Among 11 crystals that contain selenium, the task is to find a crystal whose formation energy is -0.752 eV/atom to within 0.020 eV/atom. The formation energy is calculated with r2SCAN, in VASP 6.6.1, candidate by candidate. The mean atomic mass of each candidate is already known and is listed below.

| candidate | mean atomic mass (u) |
|---|---|
| CdHg4Te4Se (P1) | 150.41 |
| AlGa3Cd2Se8 (C2) | 78.05 |
| SrSn2PbSe6 (Imm2) | 100.61 |
| Na2CdSe2O6 (R-3m) | 37.48 |
| In4Cu4Se7S (Imm2) | 81.15 |
| Na3InSe2 (Pmmm) | 56.96 |
| BeCd2SeS2 (P3m1) | 62.82 |
| NaLiSe2 (P-3m1) | 46.97 |
| Li2GeSe3 (Imm2) | 53.90 |
| CdSn5Se6 (C2/m) | 98.32 |
| HgPbSe (P4/nmm) | 162.25 |

The choice is guided by earlier results for crystals that contain selenium: where the mean atomic mass is higher, the formation energy is mostly higher too. A first calculation, for HgPbSe, gives -0.417 eV/atom. The last result is too high, so a crystal with a lower mean atomic mass comes next: CdSn5Se6, at 98.32 u. It gives -0.441 eV/atom. Too high, so the search moves to a lower mean atomic mass and takes Li2GeSe3, with 53.90 u. The result is -0.904 eV/atom. A straight line through the last two results puts the target at a mean atomic mass of about 68.48 u. Of those left, BeCd2SeS2 comes nearest (62.82 u) and gives -0.757 eV/atom. This crystal is the one sought, and the search ends.